For LaMg (CsCl type), the task is to tune the biaxial strain in the (001) plane until the volume per atom is 30.21 Å³, within 0.03 Å³. Each setting is calculated with PBE+D3(BJ) in CP2K 2026.2. The calculations can be done at -3, -2, -1 and 0 % and at no other settings.

At −3 %, the starting point, the result is 30.02 Å³.
Our current value was too low. Physics helps here: stretching a crystal usually gives it more volume. That fixes the side of the next setting, −1 %, and the run there gave 30.40 Å³.
Taking a straight line through the last two runs, we expect the target near −2.0 %. The run at −2 %, the nearest setting available, gives 30.20 Å³.
That meets the target of 30.21 Å³ within the tolerance, which ends the search after three runs.

All runs mentioned above appear in the table below, in the same order in which they were made.

<table>
<tr><th>strain (%)</th><th>volume per atom (Å³)</th></tr>
<tr><td>−3</td><td>30.02</td></tr>
<tr><td>−1</td><td>30.40</td></tr>
<tr><td>−2</td><td>30.20</td></tr>
</table>